Among 9 crystals that contain tantalum, the one with a mean nearest-neighbour distance of 2.849 Å, within 0.030 Å, is sought. Candidates are calculated one after another with SevenNet-l3i5, using SevenNet.

The mean atomic mass of each candidate is already known and is listed below.

```
candidate     structure  mean atomic mass (u)
TaAl3            I4/mmm                    65
TaFeSb     half-Heusler                   120
LuTa2InO8            P2                    65
TaVTe8             P422                   125
Ta8Ag2O21          C2/m                    64
TaNbO5             Amm2                    51
Ta5WN6            P-31m                    98
TaVC2            P4/mmm                    64
NaTaAs2            R-3m                    88
```

Earlier results for crystals that contain tantalum show that a higher mean atomic mass mostly goes with a larger mean nearest-neighbour distance. This tendency guided the choice of candidates. For the first candidate, NaTaAs2, the mean nearest-neighbour distance comes out as 2.746 Å. To raise the result, a candidate with a higher mean atomic mass is selected: Ta5WN6 (98 u), giving 2.230 Å. The calculation for Ta5WN6 moved the result away from the target, in contradiction to the rule of thumb. The mean atomic mass alone does not decide the outcome, and further candidates are calculated. Since the result is too low, TaVTe8 is chosen next for its higher mean atomic mass of 125 u. Its calculated value is 2.840 Å. This crystal is therefore the one sought.